To find the biaxial strain in its plane giving WPCl (single layer) a minimum optical phonon frequency of 217 cm⁻¹ (tolerance 1 cm⁻¹), a series of PBEsol calculations was carried out in GPAW 26.7.0. Runs can be carried out at 0, +1, +2 and +4 %, and nowhere in between.

At 0 %, the first calculation gives 222 cm⁻¹. With the first result too high at an end of the range, only one side of the settings was left to try. Setting +1 % came next and yielded 220 cm⁻¹. On a linear estimate from the two latest runs, the target lies near +2.5 %. The nearest setting is +2 %, giving 217 cm⁻¹. As this is within the tolerance around the target, the search ends.

Each calculation mentioned above appears in the following table, ordered as it was run.

| strain (%) | min. optical phonon at Γ (cm⁻¹) |
|---|---|
| 0 | 222 |
| 1 | 220 |
| 2 | 217 |